# A target maximum zone-centre phonon frequency without LO shift among crystals of space group R-3c

Below, 12 crystals of space group R-3c are examined one at a time until one has a maximum zone-centre phonon frequency without LO shift within 40 cm⁻¹ of 1237 cm⁻¹. Each maximum zone-centre phonon frequency without LO shift is calculated with PET-OMAD-S in UPET. Earlier calculations give the mean nearest-neighbour distance for every candidate, as shown in the following table.

| candidate | mean nearest-neighbour distance (Å) |
|---|---|
| CuAu2Sn3 | 2.684 |
| Ga2Se3 | 2.530 |
| Ga2S3 | 2.385 |
| Sc2Se3 | 2.656 |
| Al2Se3 | 2.523 |
| In2Se3 | 2.693 |
| Y2Se3 | 2.802 |
| NbAl5 | 2.749 |
| Rh2O3 | 2.021 |
| GaF3 | 1.899 |
| Zr3N | 2.246 |
| ZnCO3 | 1.453 |

For crystals of space group R-3c, earlier results suggest that a larger mean nearest-neighbour distance usually comes with a lower maximum zone-centre phonon frequency without LO shift, and the search follows this.

1. Starting with CuAu2Sn3, we obtain 206 cm⁻¹.
2. Since the value falls short of the target, ZnCO3 was taken next because of its smaller mean nearest-neighbour distance of 1.453 Å. The result is 1392 cm⁻¹.
3. The value is too high, which points to a larger mean nearest-neighbour distance. The next choice, GaF3 at 1.899 Å, yields 636 cm⁻¹.

The search ends here without a match. Judging by the results so far and the rule that guided the search, the crystal we are looking for should have a mean nearest-neighbour distance between 1.453 Å and 1.899 Å, but none of the candidates not yet computed falls in that range. The closest result came from ZnCO3, at 1392 cm⁻¹.